Calculations with TPSS in VASP locate the share of Pb replaced by Ag at which the volume per atom of Pb (fcc) comes to 24.777 Å³, accepting a deviation of 0.800 Å³. We compute this quantity only at 0, 25, 50, 75 and 100 %.

At 50 %, the calculation yields 23.447 Å³. The value falls short of the target. Since one run does not reveal the direction, we calculate a second point at 25 % and obtain 27.206 Å³. The results for 25 % and 50 % enclose the target of 24.777 Å³, but the available settings do not allow a closer approach. The nearest result comes from 50 % and equals 23.447 Å³. Linear interpolation gives an estimate of about 41 % for the target.